### AlB3As4 (P-43m): choosing the biaxial strain in the (001) plane to reach a target volume per atom

We want to find the biaxial strain in the (001) plane at which AlB3As4 (P-43m) has a volume per atom of 15.253 Å³, give or take 0.050 Å³. The runs use RPBE+D3 in VASP. We can run the calculation at -4.5, -3, -1.5 and 0 %, and at no other setting.

We start at 0 % and obtain 16.224 Å³. The result so far is too high, and stretching a crystal usually gives it more volume. On that basis the search continues with -3 %, which returns 15.561 Å³.

From the last two runs, a linear estimate gives about -4.4 %. At -4.5 %, the nearest available setting, the result is 15.228 Å³. With this result inside the tolerance, the search is complete. It took three runs in total.